## Finding the strain along [110] under uniaxial stress that gives AlP (zinc blende) the wanted band gap

Using HSE06@PBE in GPAW 26.7.0, I vary the strain along [110] under uniaxial stress until the band gap of AlP (zinc blende) is 2.356 eV to within 0.010 eV. All geometries come from an earlier relaxation with PBE. My runs have to be done at one of 0, +1.2, +2.4 and +3.6 %.

First setting tried: +1.2 %. Result: 2.277 eV. That falls short of the target. I needed a second point to see the direction and took +2.4 %: 2.186 eV.

The linear estimate from the last two runs is about +0.2 %. I used 0 %, the closest setting, and got 2.353 eV. That matches 2.356 eV within tolerance. Done.

Below is each run I described above, listed in the order of running.

| strain (%) | band gap (eV) |
|---|---|
| 1.2 | 2.277 |
| 2.4 | 2.186 |
| 0 | 2.353 |